The density of TiAl2 (Cmmm) as a function of the biaxial strain in the (001) plane

Our aim is a density of 3.666 g/cm³ for TiAl2 (Cmmm), within 0.007 g/cm³, by choosing the biaxial strain in the (001) plane. We find the right setting through LDA calculations done with GPAW. For this question, results are available only for -1.5, -0.75, 0, +0.75 and +1.5 %.

Our starting point is 0 %. There the result is 3.721 g/cm³. The result is too high. Physics helps with the next choice here: stretching a crystal usually lowers its density. Following this, we move to +1.5 %, which gives 3.651 g/cm³.

Since the target falls between the values at 0 % and +1.5 %, the next run is at +0.75 %, between these two settings. We obtain 3.685 g/cm³. At this point the search stops. The results for +0.75 % and +1.5 %, two adjacent settings, enclose the target of 3.666 g/cm³, but neither is within the tolerance, and no setting lies between them. Of the two, +1.5 % comes closest with 3.651 g/cm³. Interpolating linearly, one would expect the target near +1.17 %.